This entry tracks a search over pressure for Rb2Se (antifluorite). The target is an effective hole mass of 2.255 mₑ within 0.020 mₑ, and each run uses PBEsol+D3+SOC in GPAW. Structures were relaxed beforehand with PBEsol. We can run at 0, 0.5, 1 and 2 GPa, with nothing in between.

The search starts at 0 GPa, which gives 2.445 mₑ. With the starting run at the edge of the range and its value too high, all remaining candidates lie on one side. Result for 0.5 GPa: 2.348 mₑ. The target should fall at about 0.98 GPa, going by a straight line through the last two runs. 1 GPa is the nearest available choice and gives 2.262 mₑ. That is within tolerance, so the search stops here.

Every run mentioned above appears in the table below, in run order.

```
pressure (GPa)	hole mass (mₑ)
0	2.445
0.5	2.348
1	2.262
```